**Crystals of space group Imm2 screened for a target effective electron mass**

The question is this. Which of 13 crystals of space group Imm2 has an effective electron mass of 0.09 mₑ, within 0.01 mₑ? The effective electron mass is calculated for one candidate at a time, with LDA in CP2K 2026.2. The geometries were not relaxed with the same method. They had been relaxed with PBEsol in advance. The band gap of each candidate is known from earlier calculations. The values are listed below.

| candidate | band gap (eV) |
|---|---|
| MgZnHgTe3 | 0.684 |
| AlGa2In2N5 | 0.927 |
| AlInCu2O4 | 0.920 |
| Al3In2As5 | 0.777 |
| Mg2Zn2SiGeO8 | 2.392 |
| Zn5TeSeS3 | 1.000 |
| YAlInN3 | 1.359 |
| Zn3CdHgSe5 | 0.308 |
| Si2GeSn3N8 | 1.019 |
| AlGaInAs3 | 0.321 |
| ZnCd3SeS3 | 0.802 |
| Si4GeSn | 0.321 |
| Mg2Hg3Te5 | 0.315 |

Earlier results for crystals of space group Imm2 show a pattern. Those with a larger band gap mostly have a larger effective electron mass. This guides the choice of candidates. A first calculation, for AlGaInAs3, gives an effective electron mass of 0.03 mₑ. Too low. We move to a larger band gap and select Al3In2As5, with 0.777 eV. There the value is 0.06 mₑ. Drawing a straight line through the last two points, we expect the target at a band gap of roughly 1.233 eV. We take YAlInN3 (1.359 eV), the nearest remaining. The result is 0.17 mₑ. A straight line through the last two results puts the target at a band gap of about 0.936 eV. Of the remaining candidates, AlGa2In2N5 comes nearest, at 0.927 eV. It gives 0.12 mₑ. Too high. We move to a smaller band gap and select ZnCd3SeS3, with 0.802 eV. There the value is 0.09 mₑ. The search is complete after five runs. This is the crystal sought.